### Searching crystals of space group P4/mmm that contain platinum for a chosen maximum zone-centre phonon frequency without LO shift

Which of 11 crystals of space group P4/mmm that contain platinum has a maximum zone-centre phonon frequency without LO shift of 197 cm⁻¹, within 7 cm⁻¹? To answer this, we calculate the maximum zone-centre phonon frequency without LO shift with PET-OMat-S in UPET, one candidate at a time.

Each candidate's mean nearest-neighbour distance has been calculated before, and the values are summarised below.

| candidate | mean nearest-neighbour distance (Å) |
|---|---|
| Fe2Pd9Pt | 2.72 |
| MnFe2Pt3 | 2.69 |
| Al4CoNiPt2 | 2.60 |
| Ti2CuPt | 2.69 |
| Fe5Ni3Pt2 | 2.54 |
| Mn5Co4Pt | 2.50 |
| PdPt | 2.79 |
| Al6CoNi4Pt | 2.51 |
| TiNbAl2Pt4 | 2.76 |
| Fe2Ni5Pt | 2.51 |
| PtW2Ge5 | 2.78 |

The choice is guided by earlier results for crystals of space group P4/mmm that contain platinum. In these, a larger mean nearest-neighbour distance mostly comes with a lower maximum zone-centre phonon frequency without LO shift.

We begin with Ti2CuPt. Its maximum zone-centre phonon frequency without LO shift comes out as 278 cm⁻¹. This is too high, so a crystal with a larger mean nearest-neighbour distance comes next: PdPt, with 2.79 Å. It gives 200 cm⁻¹. This crystal therefore meets the target, and the search stops after two runs.